## Search among crystals that contain silver for a crystal with a given minimum direct gap

Using GPAW with PBEsol, I determine which of 9 crystals that contain silver has a minimum direct gap of 1.863 eV, to within 0.060 eV, by calculating one candidate after another. Earlier calculations give the following formation energy for the candidates.

```
candidate   structure  formation energy (eV/atom)
Li2AgSb         F-43m                       -0.47
Mg3Ag2Se4       P-43m                       -0.76
Ag2SiTe3       Cmc2_1                       -0.02
Rb2AgSbCl6      Fm-3m                       -1.31
NaAgO2           C2/m                       -0.72
Ag4Cl3F        P4/mmm                       -0.52
ZnAg2SnS4         I-4                       -0.41
LiAl2AgTe4        I-4                       -0.48
AgI          wurtzite                       -0.35
```

Guide for the search: among crystals that contain silver, earlier results show that a higher formation energy mostly comes with a smaller minimum direct gap.

I begin with LiAl2AgTe4 and obtain a minimum direct gap of 1.778 eV. Too low. The next candidate has a lower formation energy: Ag4Cl3F (-0.52 eV/atom). The result is 1.885 eV. This crystal is the one I was looking for, so the search ends here.